This section determines the pressure required for Al2Au (antifluorite) to reach a product of resistivity and mean free path of 10.02 ×10⁻¹⁶ Ω m² within 0.02 ×10⁻¹⁶ Ω m². All runs were performed in the unnamed code at the PBEsol level. Only the settings 0, 2.5, 5, 7.5 and 10 GPa can be used for the runs.

At 0 GPa, the first calculation yielded 10.14 ×10⁻¹⁶ Ω m². The first run was made at the extreme end of the available settings, and its result was too high. Only settings on one side therefore remain, and 2.5 GPa was taken next. It gave 10.02 ×10⁻¹⁶ Ω m². The required value of 10.02 ×10⁻¹⁶ Ω m² is reproduced within the tolerance. No further settings were tried.